Which strain along [010] under uniaxial stress brings the volume per atom of Si5GeN8 (Pm) to 10.869 Å³, within 0.010 Å³? Calculations with PBEsol in VASP can answer this. Calculations can only be run at the following settings: -1, 0, +1 and +2 %.

At 0 %, the calculation gives 10.773 Å³. At this point the result is too low. It is known that stretching a crystal usually gives it more volume, so the search moves to +1 %. This gives 10.838 Å³. The last step went the right way but not far enough, so the next run was at +2 %, further on. It gave 10.903 Å³. Neither +1 % nor +2 % gives a result within the tolerance, although the target of 10.869 Å³ lies between their results and the two are neighbouring settings. The search therefore ends with no match. The better of the two is +1 %, at 10.838 Å³, and a straight line between the results would meet the target near +1.5 %.